We seek, among 12 crystals of two elements, one whose mean nearest-neighbour distance is 2.544 Å within 0.010 Å, calculating the mean nearest-neighbour distance of one candidate at a time with EAM in LAMMPS 22 Jul 2025.

Each candidate, with its mean atomic mass, which is already known:

| candidate | structure | mean atomic mass (u) |
|---|---|---|
| NiCu5 | P2/m | 62.7 |
| FeMo2 | P-3m1 | 82.6 |
| Cu4Ag | C2/m | 72.4 |
| Ti2Ag | I4/mmm | 67.9 |
| ZrPt8 | I4/mmm | 183.5 |
| AgAu3 | C2/m | 174.7 |
| W3Mo | P2/m | 161.9 |
| TaMo2 | I4/mmm | 124.3 |
| CoCu | NiAs type | 61.2 |
| AgAu3 | Cu3Au type | 174.7 |
| CoCu | Pmm2 | 61.2 |
| Al3Cu5 | P-6m2 | 49.8 |

For crystals of two elements, earlier results indicate that mean atomic mass and mean nearest-neighbour distance mostly rise together: a higher mean atomic mass usually means a larger mean nearest-neighbour distance. The next candidate is picked on this basis. Starting with Al3Cu5, the mean nearest-neighbour distance comes out as 2.456 Å. Too low. Next candidate, higher in mean atomic mass: FeMo2 (82.6 u), with 2.636 Å. The last two results, joined by a straight line, place the target near a mean atomic mass of 65.8 u. Ti2Ag, with 67.9 u, comes nearest and gives 2.913 Å. Against the rule of thumb, Ti2Ag moved the result away from the target. Mean atomic mass alone does not decide, and the search goes on. Since the last result is too high, the next candidate has a lower mean atomic mass: CoCu (NiAs type), at 61.2 u, giving 2.524 Å. The result falls short of the target. Next: NiCu5, whose mean atomic mass is higher (62.7 u). Result: 2.535 Å. The target is 2.544 Å, and this crystal meets it. Total: five runs.